This search looks for a crystal with a minimum direct gap of 0.791 eV, within 0.100 eV, among 12 crystals of space group Cm. Each candidate in turn gets a PBE+D3(BJ) calculation in GPAW. The crystal structures come from a prior relaxation with PBE. The table below lists the known mean atomic mass for every candidate.

```
candidate	mean atomic mass (u)
Al2SiGeO7	24
AlGa3Se6	71
Ga3In3As2P4	69
AlGa7As5P3	61
Ga2SiGeO7	32
ZnSn2PbO6	61
In2SiGeO7	40
AlB7N8	13
Al6SbAs3P2	48
MgCd7Te5Se3	105
AlGa3SbAs3	73
Ga3InO6	42
```

The choice follows a trend in earlier results for crystals of space group Cm: where the mean atomic mass is higher, the minimum direct gap is mostly smaller.

1. A calculation on AlB7N8 opens the search and returns 3.817 eV.
2. This is too high, so the next candidate has a higher mean atomic mass: AlGa3SbAs3, at 73 u. It gives 0.166 eV.
3. The result lies below the target. We move to a lower mean atomic mass and take AlGa7As5P3 (61 u), which yields 0.795 eV.

That identifies the crystal in question, which ends the search after three runs.